# Finding the strain along [1-100] under uniaxial stress that gave ZnS (R3m) a set transverse strain

Task: find the strain along [1-100] under uniaxial stress at which the transverse strain of ZnS (R3m) reached -0.368 %, within 0.040 %. Calculations were run with Stillinger-Weber in LAMMPS. Only the settings -1, -0.5, +0.5 and +1 % were available for runs.

The series began at -1 %, with a result of 0.385 %. So far the result was too high. It is known that a crystal that is stretched in one direction usually shrinks across it. On that basis -0.5 % was chosen next. It gave 0.189 %. Fitting a straight line to the last two runs gave about +0.92 %. The closest setting on hand, +1 %, was run next and gave -0.349 %. The result lay within the tolerance, so the search stopped there.